### Energy above the undeformed crystal of Au (fcc) as a function of biaxial strain in the (001) plane

At which biaxial strain in the (001) plane does Au (fcc) reach an energy above the undeformed crystal of 0.7 meV/atom, within 0.1 meV/atom? This is determined by calculations with PET-OMat-S in UPET 0.3.1. The permitted settings are -2, -1, +1 and +2 %. No other values can be requested.

A first calculation at -1 % gives 0.2 meV/atom.

The value is below the target, and the direction of change is not yet known. A second run at -2 % gives 0.7 meV/atom.

This is within the tolerance, and the search ends.